### Finding the strain along [001] under uniaxial stress that gives ZrTi7N4 (Amm2) a chosen density

Using PBE in Quantum ESPRESSO, we look for the strain along [001] under uniaxial stress that brings the density of ZrTi7N4 (Amm2) to 5.26 g/cm³, with a tolerance of 0.01 g/cm³. The available settings are limited to -3, -2, -1 and 0 %.

At 0 %, the first calculation yields 5.18 g/cm³.

Our current value is too low, and stretching a crystal usually lowers its density. The search therefore moves to -2 %, which gives 5.24 g/cm³.

A straight line through the last two runs reaches the target at about -2.7 %. The nearest setting available is -3 %, which gives 5.27 g/cm³.

This is close enough to the target, and no further runs are needed.